The question is at which share of Al replaced by Ga the volume per atom of AlN (zinc blende) reaches 11.2 Å³, within 0.1 Å³. Calculations with PBE in VASP are used to answer it. No settings other than 0, 25, 50, 87.5 and 100 % could be computed in this series.

A first calculation was made at 0 %. It gave 10.7 Å³. Since the first run already sat at the end of the range and fell short of the target, the only settings left to test are on the opposite side. Setting 50 % was taken next and gave 11.2 Å³. The result agrees with the target of 11.2 Å³ within the tolerance, so no further runs are needed. The search took two runs.